The question here is at which pressure the mean nearest-neighbour distance of AlInTe3 (P6_3/mmc) reaches 2.7131 Å, within 0.0050 Å. We answer it with PBE+D3(BJ) calculations in VASP 6.6.1. Runs can be done at 0, 2, 4 and 6 GPa, but not at any setting in between or beyond.

We start at 0 GPa and get 2.7777 Å. Physics helps here: pressure usually brings the atoms closer together. As the current value is too high, we move to 2 GPa. The result is 2.7415 Å. Drawing a straight line through the last two points puts the target near 3.6 GPa, so we run at 4 GPa, the closest setting available, and get 2.7114 Å. That falls close enough to 2.7131 Å, and the search is done.